Our task is to find, among 14 crystals that contain gold, a crystal with a bulk modulus of 32.0 GPa, within 5.0 GPa. Each candidate gets its own PBE calculation in VASP.

Earlier calculations already give the formation energy of each candidate, so we list them here.

| candidate | structure | formation energy (eV/atom) |
|---|---|---|
| NiAu7 | Fm-3m | 0.05 |
| CuAuSn8 | C222 | -0.03 |
| AgAu | WC type | -0.04 |
| LuAu | CsCl type | -0.86 |
| CoAu | P4/mmm | 0.26 |
| K4AgAuBi2 | C2/m | -0.39 |
| NbAu3Se4 | P-43m | -0.37 |
| InAu | P4/mmm | -0.12 |
| Au2Se3 | Fdd2 | -0.01 |
| NiAuSb2 | P-3m1 | -0.17 |
| ZnAlAu | half-Heusler | -0.29 |
| CsAu3O2 | P-3m1 | -0.45 |
| Au7Pt | Fm-3m | 0.01 |
| CuAuSn2 | P-3m1 | -0.12 |

Earlier results for crystals that contain gold show that those with a higher formation energy mostly have a higher bulk modulus. We use that to pick which candidate to try. We try K4AgAuBi2 first and find 15.2 GPa. The result is below the target, so we go for a higher formation energy. With NbAu3Se4, at -0.37 eV/atom, we get 31.1 GPa. So this is the crystal we are looking for, and we stop after two runs.